# Screening of crystals that contain gallium for a chosen minimum direct gap

Goal: a minimum direct gap of 3.979 eV (tolerance 0.090 eV) among 8 crystals that contain gallium. Method: LAK in VASP, one candidate per run. Before these calculations, I relaxed all structures with HSE06.

Below, each candidate is shown with its mean atomic mass, known in advance.

| candidate | structure | mean atomic mass (u) |
|---|---|---|
| ScGaN2 | R-3m | 36 |
| Ga2In3P5 | I-4m2 | 64 |
| Al4GaAsP4 | Cm | 38 |
| GaSiO3 | P-31m | 29 |
| Sc2GaN3 | C2/c | 34 |
| SrAlGaS4 | P4/nbm | 45 |
| Sc3Ga3WO12 | R3 | 38 |
| LaGa2Ag3O6 | C2/m | 58 |

For crystals that contain gallium, earlier results show that a higher mean atomic mass mostly goes with a smaller minimum direct gap, and I choose the next candidate on that basis. Starting candidate: SrAlGaS4, result 3.776 eV. To bring the value up, I picked Sc3Ga3WO12, with a lower mean atomic mass (38 u), and got 3.995 eV. This crystal is the one I was looking for.